Among 14 films with (100) faces, I looked for one with an ionisation energy of 5.65 eV, give or take 0.10 eV. Each candidate was calculated separately with PBEsol in SIESTA. For the geometries, I used structures that had already been relaxed with PBE, a different method.

These are the band gap values from earlier calculations, one per candidate:

```
candidate,crystal structure,film,band gap (eV)
In5AsP4(100),Imm2,6.4 Å,0.66
Al2GaIn2Sb5(100),Imm2,9.1 Å,0.91
Si2C(100),Imm2,9.7 Å,0.47
ZnSnO3(100),C2/m,6.3 Å,0.53
SiO2(100),Pna2_1,5.1 Å,5.81
ZrGeO4(100),I-4m2,5.8 Å,2.42
MgNb2O6(100),P-42_1m,4.8 Å,3.91
Zn4CdSe5(100),I-4m2,6.2 Å,1.83
GaAlN2(100),–,"10 Å, Al at the surface",2.36
LiAgF2(100),Pmn2_1,7.8 Å,1.20
AlGaWO6(100),P-42_1m,6.9 Å,1.87
Al6Sb2AsP3(100),C2,12.3 Å,0.84
Ga2O3(100),C2/m,12.1 Å,1.83
Ge4Se5S3(100),C2,15.3 Å,1.35
```

The earlier results for films with (100) faces point to a trend: a larger band gap mostly goes along with a higher ionisation energy. That's what guides the choice here.

1. Starting with In5AsP4(100), the calculated ionisation energy is 5.09 eV.
2. The value falls short, so the search moves to a larger band gap. Ge4Se5S3(100), with 1.35 eV, comes out at 5.67 eV.

This one meets the target of 5.65 eV, so the search ends here after two runs.